At which pressure does the lattice parameter c of Si5Ge4Sn (R3m) reach 48.918 Å, to within 0.040 Å? Calculations with LAK in VASP are used to find out. Only the settings 0, 1, 2 and 4 GPa are available for calculation.

Starting at 2 GPa, we obtain 49.276 Å. So far the result is too high. Given that pressure usually shortens the lattice parameters, the setting on the side indicated is 4 GPa, and it yields 48.918 Å. The value lies inside the tolerance, so the search finishes with two runs.